### Tuning the maximum atomic spin moment of MnFe2Ni9 (P-3m1) by varying the biaxial strain in the (0001) plane

The aim of this part was to find the biaxial strain in the (0001) plane at which the maximum atomic spin moment of MnFe2Ni9 (P-3m1) reached 3.117 μB, within 0.005 μB. To answer this, calculations were run with WC in FLEUR. For the geometry, structures that had previously been relaxed with PBEsol were used. For this question, the available settings were -1.5, -0.75, 0, +0.75 and +1.5 %, and each run used one of these values.

I started at 0 %, which gave 3.091 μB.

The value was below the target. Since one run could not show the direction, a second run was made at +0.75 %, which gave 3.119 μB. The result was within the tolerance, and the search ended here after two runs.